To find which of 14 crystals that contain aluminium reaches a density of 4.24 g/cm³, to within 0.10 g/cm³, the candidates go through PBE calculations in CP2K one at a time. The mean atomic masses of all candidates are known from the start:

| candidate | structure | mean atomic mass (u) |
|---|---|---|
| AlBiAsP | Pmm2 | 85.46 |
| La2ScAlO6 | P4/mmm | 44.58 |
| Sc2AlInN4 | Pmm2 | 35.97 |
| CaMgAl8Co2 | Cmmm | 33.18 |
| YSc4Al2InN8 | Pm | 34.35 |
| ScAl2BN4 | P-42m | 20.72 |
| La3AlB | Pm-3m | 90.90 |
| TaAl | P4/mmm | 103.97 |
| Al2Ag2TeSe3 | C2 | 79.28 |
| Al4SbAs2P | Cm | 51.31 |
| Al2InBi3 | I-4m2 | 132.62 |
| Al5In3As2P6 | C2 | 50.94 |
| YAl2Ga4AsN8 | I-4m2 | 38.05 |
| Al2O3 | R-3 | 20.39 |

A pattern from earlier results for crystals that contain aluminium helps here: those whose mean atomic mass is higher mostly have a density that is higher.

We begin with La3AlB. Its density comes out as 5.00 g/cm³.

Since the result is too high, the search turns to Al2Ag2TeSe3, whose mean atomic mass is lower at 79.28 u. Its result is 4.90 g/cm³.

The value is above the target, so the next choice is Al4SbAs2P, with a lower mean atomic mass of 51.31 u, and it gives 3.48 g/cm³.

The search ends without a match. Going by the results so far and the rule that steered the search, the crystal sought should have a mean atomic mass between 51.31 u and 79.28 u, yet none of the untried candidates falls in that range. The closest result came from Al2Ag2TeSe3, at 4.90 g/cm³.